## Finding a suitable ionisation energy among films with (11-20) faces

The task is to find, among 11 films with (11-20) faces, a crystal whose ionisation energy is 6.252 eV, to within 0.100 eV. Each candidate is calculated in turn with LAK in VASP. These calculations start from structures that had been relaxed with PBEsol, not with the method used for the values themselves. For each candidate, the band gap is known from earlier calculations:

```
candidate	crystal structure	film	band gap (eV)
Ca2HN(11-20)	P-3m1	10.4 Å	0.850
MgTe(11-20)	–	9 Å, Te at the surface	3.459
Mg3P2(11-20)	P-3m1	10.3 Å	1.530
Sc5Al3In2N10(11-20)	–	8 Å, In at the surface	0.510
HgCdTe2(11-20)	R3m	9.2 Å	1.278
Cd5Te2SeS2(11-20)	R3m	4.3 Å	2.408
GaIn4SbAs4(11-20)	R3m	8.6 Å	1.323
Ga5As4P(11-20)	R3m	4.0 Å	1.951
ScAlN2(11-20)	–	8 Å, Al at the surface	1.156
LiCoO2(11-20)	R-3m	7.0 Å	0.375
ScN(11-20)	P6_3/mmc	9.2 Å	1.208
```

Among films with (11-20) faces, earlier results show a general pattern: where the band gap is larger, the ionisation energy is mostly higher as well. This helps guide the search. The search starts with Mg3P2(11-20), which gives 4.629 eV. Below the target: a larger band gap is needed, and Cd5Te2SeS2(11-20), at 2.408 eV, gives 5.864 eV. As the value falls short of the target, a crystal with a larger band gap is chosen next. This is MgTe(11-20), at 3.459 eV, and the result is 6.214 eV. With this result the search ends: this crystal is the one that was looked for.